Searching crystals of space group P6_3mc for a specified density

This search looks for a crystal with a density of 4.78 g/cm³, within 0.10 g/cm³, among 9 crystals of space group P6_3mc. Each candidate is calculated separately with PBEsol+D3(BJ) as implemented in GPAW 26.7.0. The following table lists the mean atomic mass, already known, for each candidate.

```
candidate  mean atomic mass (u)
Zn3SeS2                   56.54
ZnS                       48.72
GeC                       42.32
SiC                       20.05
Ga2SeS                    62.62
Al2SeS                    41.25
CsSnAs                   108.85
GaSe                      74.35
SnC                       65.36
```

For crystals of space group P6_3mc, earlier results indicate that the density is mostly higher where the mean atomic mass is higher. This trend is used to select the next candidate.

For the first candidate, CsSnAs, the density comes out as 5.46 g/cm³. The result is too high. The next candidate therefore has a lower mean atomic mass: GaSe, at 74.35 u, which gives 5.32 g/cm³. With the value too high, the next choice is Ga2SeS, whose mean atomic mass of 62.62 u is lower. The calculation gives 4.75 g/cm³. With this result the target of 4.78 g/cm³ is met within the tolerance, and the search among the crystals ends here.